Mean nearest-neighbour distance of Mg5Zn3O8 (R3m) as a function of biaxial strain in the (0001) plane

Calculations with rigid-ion Morse in LAMMPS are carried out at several settings of biaxial strain in the (0001) plane in order to determine where the mean nearest-neighbour distance of Mg5Zn3O8 (R3m) reaches 2.0963 Å, within 0.0010 Å. Calculations are available only at the following settings: -2.25, -1.5, -0.75 and 0 %.

At 0 %, the starting point, the calculation returns 2.1038 Å. The present value is too high. As stretching a crystal usually moves its atoms apart, the appropriate next setting is −1.5 %. The calculation at this setting gives 2.0894 Å.

Fitting a straight line to the two most recent runs gives an estimate of about −0.78 %. The nearest setting that can be used is −0.75 %, where the result is 2.0965 Å. The result matches the target within the tolerance, and the workflow stops after three runs.